For Ti3NbC4 (Pmmm), the biaxial strain in the (001) plane is sought at which the in-plane stress equals 13.401 GPa within 1.000 GPa. The search uses PBEsol as implemented in GPAW. Calculations can be run only at the following settings: -2.4, -1.2, +1.2 and +2.4 %.

Starting at -1.2 % yields -7.679 GPa. It is known that more stretching needs more tensile stress. With the present value too low, the search therefore moves to +2.4 %, which returns 13.659 GPa. That lies within tolerance of the target of 13.401 GPa, and the search stops after two runs. Interpolation between the results puts the setting for exactly 13.401 GPa at approximately +2.36 %.